**Searching crystals of space group Cm for a set effective hole mass**

We searched 10 crystals of space group Cm for an effective hole mass of 1.38 mₑ within 0.04 mₑ, running PBE+D3(BJ) in VASP on one candidate at a time.

Values of band gap for all candidates were already available from earlier calculations:

| candidate | band gap (eV) |
|---|---|
| HfPtSe3S | 0.323 |
| W3MoS2O6 | 0.832 |
| Al8Se7S | 1.206 |
| W4TeSe7 | 0.823 |
| AlB7P2N6 | 0.566 |
| Ga8TeSe6S | 0.683 |
| SiGeP2 | 0.357 |
| Ta2BiPS4O4 | 2.141 |
| ZrHf3Se2S6 | 0.401 |
| Be2IBr3 | 4.854 |

Among crystals of space group Cm, earlier results had shown that the effective hole mass was mostly larger where the band gap was larger. We used this to pick candidates.

For the first candidate, Ga8TeSe6S, the effective hole mass came out as 0.21 mₑ. The value fell short of the target, so we moved to a larger band gap and took Ta2BiPS4O4 (2.141 eV), which gave 1.36 mₑ. That matched the target of 1.38 mₑ, so the search stopped after two runs.